### Determination of the biaxial strain in the (0001) plane at which In4Sb3P (P3m1) attains a prescribed in-plane stress

Calculations with PBEsol, performed in VASP, are used to find the biaxial strain in the (0001) plane that brings the in-plane stress of In4Sb3P (P3m1) to 0.7 GPa within 0.2 GPa. The set of settings for which runs are possible is limited to -1.6, -0.8, +0.8 and +1.6 %.

A first run at -0.8 % gives -0.8 GPa. It is known that more stretching needs more tensile stress. With the value so far too low, +0.8 % was therefore calculated next, giving 0.7 GPa. This result meets the target within the tolerance. The search was accordingly concluded, two runs having been made in all.